# Screening crystals that contain osmium for a target maximum zone-centre phonon frequency without LO shift

SevenNet-l3i5 calculations in SevenNet 0.13.0, one candidate at a time, are used to find which of 10 crystals that contain osmium reaches a maximum zone-centre phonon frequency without LO shift of 153.68 cm⁻¹ within 20.00 cm⁻¹.

Each candidate's mean atomic mass is available beforehand:

| candidate | mean atomic mass (u) |
|---|---|
| Na2OsSe4 (P-62m) | 78.87 |
| Ni3Os (I4/mmm) | 91.58 |
| K2OsBrCl5 (I4mm) | 58.40 |
| Ta2OsMo (Heusler) | 162.02 |
| Rh3OsB8 (Amm2) | 48.79 |
| Ni2OsSi (Heusler) | 83.93 |
| K2OsBrF5 (I4mm) | 49.26 |
| Ru3OsB8 (Amm2) | 48.33 |
| MgOsP2 (R3m) | 69.12 |
| NbCo3Cu3Os (P-4m2) | 81.32 |

Guided by earlier results, in which crystals that contain osmium with a higher mean atomic mass mostly show a lower maximum zone-centre phonon frequency without LO shift, the search proceeds accordingly.

The calculation begins with NbCo3Cu3Os and yields 237.20 cm⁻¹. Too high. A higher mean atomic mass is needed, so Ni3Os (mean atomic mass 91.58 u) is calculated, giving 308.07 cm⁻¹. Against the rule of thumb, the value for Ni3Os moved away from the target. The mean atomic mass is therefore only a partial guide, and the search proceeds. Since the value lies above the target, we turn to Ta2OsMo, whose mean atomic mass is higher at 162.02 u. It gives 146.40 cm⁻¹. This crystal fulfils the requirement, and the search is complete after three runs.